Target electron affinity among films that contain sulfur

Among 11 films that contain sulfur, we search for one with an electron affinity of 3.991 eV, within 0.060 eV. Candidates are calculated one at a time with PBEsol+D3(BJ) in SIESTA.

Earlier calculations provide the band gaps below for the candidates.

```
candidate        crystal structure                   film  band gap (eV)
Cd2HgS3(11-20)                P3m1                  8.3 Å           1.52
In2S3(11-20)                  R-3c                  9.9 Å           0.54
Zn3SeS2(100)                  Imm2                  9.6 Å           2.46
CaSO4(110)                   F-43m                  6.0 Å           5.40
CdS(11-20)                wurtzite                  8.3 Å           2.08
La3Ga3S2O7(100)                  –  8 Å, S at the surface           1.56
CdZnS2(11-20)                 P3m1                  5.9 Å           2.53
KBiS2(11-20)                  R-3m                  6.2 Å           0.79
HgS(110)               zinc blende                  8.3 Å           0.98
MgHgS2(11-20)                  R3m                  8.1 Å           1.90
Zn3Cd2S5(11-20)                R3m                  5.9 Å           2.54
```

The choice is guided by earlier results for films that contain sulfur: where the band gap is larger, the electron affinity is mostly smaller.

The first candidate is HgS(110), with an electron affinity of 4.684 eV.

Too high, so we move to a larger band gap: CdS(11-20), with 2.08 eV, gives 4.011 eV.

The result is within tolerance, and the search ends with this crystal after two runs.